The task is to find the pressure at which ZnTe (zinc blende) has a volume per atom of 25.71 Å³, allowing a deviation of 0.08 Å³. To do so, we perform calculations with bond-order in LAMMPS 22 Jul 2025. It should be kept in mind that runs are possible at 0, 1.5, 3 and 4.5 GPa and at no other settings.

We begin at 0 GPa and obtain 27.39 Å³. The current value is too high. From physics we expect the following: pressure lowers the volume per atom. Following this, we continue with 1.5 GPa and obtain 26.75 Å³. Assuming a straight line through the two most recent points, we expect the target at about 3.9 GPa. The run at 4.5 GPa, the nearest available setting, gives 25.70 Å³. The result meets the target of 25.71 Å³ within the tolerance, and no further runs are needed.